An ionisation energy of 5.28 eV, to within 0.10 eV, is wanted from among 10 films that contain magnesium. The ionisation energy is worked out in VASP with LAK, one crystal at a time. The structures used here were relaxed in advance at the r2SCAN level. The band gap of every candidate is already known from earlier calculations. The values are these.

```
candidate        crystal structure    film  band gap (eV)
MgHg2Te3(100)                I-4m2   9.2 Å            1.3
MgF2(101)                   rutile  10.3 Å            6.8
MgZn2O3(010)                  Imm2  19.4 Å            2.2
MgSiN2(010)                 Pna2_1  16.2 Å            3.6
MgHf2O5(010)                  Cmcm  10.3 Å            3.8
MgCdSe2(11-20)                R-3m   7.9 Å            1.1
Mg2Ge(311)            antifluorite  17.3 Å            0.2
MgCd2Te2Se(010)                 Cm  11.2 Å            2.3
MgBe2As2(11-20)              P-3m1  15.1 Å            1.1
MgHg2S3(11-20)                P3m1   8.2 Å            1.8
```

For films that contain magnesium, earlier results link a larger band gap with a higher ionisation energy in most cases. That trend steers the choice of candidate.

First candidate: MgCd2Te2Se(010). It gives 5.87 eV. That is too high, so next comes a crystal with a smaller band gap: MgHg2Te3(100), at 1.3 eV. It gives 5.31 eV. The crystal matches the target of 5.28 eV, so no further crystals need checking.